Among 14 crystals of three elements, we look for one with a band gap of 2.61 eV, to within 0.20 eV. Each candidate is calculated in turn with HSE06, using VASP. The crystal structures were relaxed beforehand with r2SCAN. The table below lists the known mean atomic mass of each candidate.

```
candidate          mean atomic mass (u)
Ba3P2S8 (P-3m1)                      56
AlBN2 (Pmc2_1)                       16
Tl2TeS4 (I4/m)                       95
ZnCdO2 (Cm)                          52
Hg3TeSe2 (P-3m1)                    148
Hf3GaN2 (Immm)                      106
Ca2SnO4 (Imma)                       38
Sn2AsP (R3m)                         86
Cs3MgBr5 (I4/mcm)                    91
ZnPbSe2 (P4mm)                      108
AlGa2As3 (I-4m2)                     65
In4GeO8 (C2/m)                       51
BaMg2Sb2 (P-3m1)                     86
Rb2SnCl6 (Fm-3m)                     56
```

Among crystals of three elements, a higher mean atomic mass has mostly gone with a smaller band gap in earlier results. We use this to decide which candidate to try.

The first candidate is Hg3TeSe2, and its band gap comes out as 0.00 eV.

The value falls short, so we go to Tl2TeS4, whose mean atomic mass of 95 u is lower. We obtain 1.69 eV.

Treating the last two results as lying on a straight line, we expect the target near a mean atomic mass of 66 u. We take AlGa2As3, whose mean atomic mass of 65 u is closest, and get 1.77 eV.

We are below the target, so we move to a lower mean atomic mass and take In4GeO8 (51 u). The result is 2.69 eV.

So this is the crystal in question, and no further candidates need to be checked.